A worked search: transverse speed of sound across crystals of three elements

Here we search among crystals. There are 10 crystals of three elements to choose from. We want a transverse speed of sound of 2.412 km/s (within 0.100 km/s). Each calculation uses the unnamed code with PBEsol and covers one candidate.

We already know the mean nearest-neighbour distance of every candidate from earlier calculations. Here they are.

| candidate | structure | mean nearest-neighbour distance (Å) |
|---|---|---|
| Ga4Sb3As | P-43m | 2.553 |
| LaGaAu | P6_3/mmc | 2.849 |
| ThGaSi | I-4m2 | 2.648 |
| Al2NiRh | C2/m | 2.502 |
| Ta3Nb2N5 | P-6m2 | 2.213 |
| NiIrSi2 | Pmc2_1 | 2.324 |
| ZrNbN2 | P4/mmm | 2.232 |
| Na2PbO2 | P2_12_12_1 | 2.219 |
| Ti2CuRh | P4/mmm | 2.635 |
| SnPbTe2 | Pmm2 | 3.151 |

We can use a trend seen in crystals of three elements. Those with a larger mean nearest-neighbour distance mostly have a lower transverse speed of sound. We begin with LaGaAu. Its calculated transverse speed of sound is 1.942 km/s. With the result below the target, the search moved to ThGaSi, whose mean nearest-neighbour distance is smaller at 2.648 Å, and obtained 2.418 km/s. This crystal is the one we were looking for.